Finding the biaxial strain in the (001) plane that gives TaAlPb2O6 (P4/mmm) a chosen in-plane stress

Here is our question. At which biaxial strain in the (001) plane does the in-plane stress of TaAlPb2O6 (P4/mmm) reach −1.74 GPa, within 0.40 GPa? We answer it with r2SCAN calculations in VASP. Only the following settings can be chosen for a run: -1, -0.5, +0.5 and +1 %.

At +1 %, the first calculation yields 3.67 GPa. The current value is too high. Here the physics helps, since more stretching needs more tensile stress. The next setting is therefore +0.5 %. It gives 1.88 GPa. A linear estimate from the last two runs points to about −0.51 %. We cannot use that exact value. The closest setting is −0.5 %, and it gives −1.97 GPa. That is what we wanted. The target of −1.74 GPa is reached within the tolerance, and the search ends after three runs.